### Biaxial strain in the (0001) plane required for a given mean nearest-neighbour distance of WSe2 (P6_3/mmc)

For WSe2 (P6_3/mmc), the biaxial strain in the (0001) plane is varied until the calculated mean nearest-neighbour distance equals 2.542 Å within 0.001 Å. All runs use rev-vdW-DF2 in VASP. Calculations are available only at the following settings: -0.75, 0, +0.75 and +1.5 %.

The starting point is +0.75 %. The result there is 2.551 Å. The value so far is too high. Since stretching a crystal usually moves its atoms apart, the next run uses 0 %, which gives 2.546 Å. A linear estimate from the last two runs places the target near -0.60 %. The run is therefore made at -0.75 %, the closest available setting, and gives 2.542 Å. This satisfies the tolerance, and the search is concluded.